Among 8 crystals of space group P-42m that contain sulfur, we looked for one with a formation energy of -0.5324 eV/atom, within 0.0200 eV/atom. The formation energy was calculated with PET-OMat-S+D3(BJ) in UPET, candidate by candidate.

The mean atomic mass was already known for every candidate. It is listed below.

| candidate | mean atomic mass (u) |
|---|---|
| Zn4TeSe2S | 72.39 |
| Ga5CuS8 | 47.76 |
| Zn4Te2SeS | 78.47 |
| Cd4TeSe2S | 95.91 |
| Hg4TeSe2S | 140.00 |
| Hg4Te2SeS | 146.07 |
| Mg4Te2SeS | 57.93 |
| Cd4Te2SeS | 101.98 |

The choice followed earlier results for crystals of space group P-42m that contain sulfur. In these, the formation energy was mostly higher where the mean atomic mass was higher.

A first calculation on Ga5CuS8 gave a formation energy of -0.7396 eV/atom. That was too low. So a crystal with a higher mean atomic mass came next: Zn4TeSe2S, with 72.39 u. It gave -0.6129 eV/atom. The linear estimate gave a mean atomic mass of about 88.04 u. Cd4TeSe2S, at 95.91 u, was the nearest candidate left. Its result was -0.5184 eV/atom. That was within the tolerance, so this crystal was the one sought. No more crystals were tried.